**Search over share of Sb replaced by As for a wanted Debye temperature of Al2GaInSb4 (Pm)**

The Debye temperature of Al2GaInSb4 (Pm) is to reach 236 K within 3 K. The share of Sb replaced by As needed is found by calculations with PET-OMat-S in UPET. Runs are possible only at 0, 25, 50 and 75 %.

First run at 50 % gives 271 K. The result is too high, but a single run does not give the direction. At 75 %: 288 K.

Going the other way, to 0 %, gives 236 K. The search is complete after three runs, as this result lies within tolerance.